Which of 11 crystals that contain bismuth has a minimum direct gap of 0.866 eV, to within 0.030 eV? To answer this, candidates are calculated one after another with r2SCAN+D3(BJ), using VASP. Before the present calculations, PBE+D3(BJ) had been used to relax the crystal structures.

Each candidate's mean atomic mass, known beforehand, is given in the following table.

| candidate | mean atomic mass (u) |
|---|---|
| Bi3SbTe3Se3 (Pm) | 136.8 |
| BiSb3S6 (R3m) | 76.7 |
| BiSeBr (Pnma) | 122.6 |
| Bi2S2O (P4/nmm) | 99.6 |
| BiSbTe3 (P2_1/m) | 142.7 |
| CuBiSbCl (P3m1) | 107.4 |
| CuBiCl4 (C2/m) | 69.1 |
| BiSbBr (Cm) | 136.9 |
| Bi4Te3Se3 (P2/m) | 145.6 |
| Bi2Sb2Te3S3 (R3m) | 114.0 |
| Bi2TeSeS (R3m) | 131.3 |

The choice among the candidates draws on earlier results for crystals that contain bismuth, in which those with a higher mean atomic mass mostly have a smaller minimum direct gap.

The search started from BiSb3S6, for which the calculated minimum direct gap is 0.449 eV.

The last result is too low, so a crystal with a lower mean atomic mass was taken next: CuBiCl4, with a mean atomic mass of 69.1 u. It gave 0.870 eV.

The result matches the target of 0.866 eV, so this is the crystal that was looked for.